## Adjustment of biaxial strain in the (110) plane to meet a mean nearest-neighbour distance specification for Ca2Ni2O5 (P4/mmm)

This memo reports a search for the biaxial strain in the (110) plane at which Ca2Ni2O5 (P4/mmm) has a mean nearest-neighbour distance of 1.9957 Å, to within 0.0010 Å. All runs use HSE06 in the unnamed code. Runs are available only at 0, +1.2, +2.4 and +3.6 %.

First, at +1.2 %: 2.0014 Å. Current result: too high. It is known that stretching a crystal usually moves its atoms apart. That points to 0 %, which gives 1.9950 Å. This lies within tolerance of the target of 1.9957 Å, and the search ends after two runs.